A target shear modulus among crystals that contain vanadium

Which of 14 crystals that contain vanadium has a shear modulus of 159.56 GPa, within 5.00 GPa? The shear modulus is calculated with PET-OMat-S in UPET 0.3.1, one candidate at a time.

The formation energy of every candidate is known from previous calculations. Here they are.

\begin{tabular}{lrr}
\hline
candidate & structure & formation energy (eV/atom) \\
\hline
TiVSi4 & P2/c & -0.516 \\
Ti2V2CN & I-4m2 & -0.798 \\
V3Al2WC2 & P3m1 & -0.439 \\
Sc5VN6 & P-3m1 & -1.805 \\
VCo6Ge6 & P6/mmm & -0.204 \\
VMn & CsCl type & -0.313 \\
TaVCN & P4/mmm & -0.783 \\
ZrV2C & Cmcm & -0.332 \\
VWSi4 & Cmmm & -0.381 \\
Ta3Nb2VN6 & P31m & -1.126 \\
V2Co4Si3Ge & Amm2 & -0.259 \\
TaNb2V3N6 & Pm & -1.150 \\
TaVGe2 & R-3m & 0.088 \\
TiV3Cr8 & P-4m2 & 0.002 \\
\hline
\end{tabular}

For crystals that contain vanadium, the formation energy and the shear modulus tend to move in opposite directions. Earlier results show that a higher formation energy mostly means a lower shear modulus. The search follows that hint.

The first candidate is V3Al2WC2. Its shear modulus comes out at 121.14 GPa. The result is too low. The next pick is Ti2V2CN, with a lower formation energy of -0.798 eV/atom. It returns 69.32 GPa. The guide misleads here. The result for Ti2V2CN moved away from the target, showing that the formation energy is not everything. We keep going. Next, Sc5VN6, picked for its lower formation energy of -1.805 eV/atom because the last value was too low. It returns 156.83 GPa. This crystal matches 159.56 GPa closely enough. The search is over.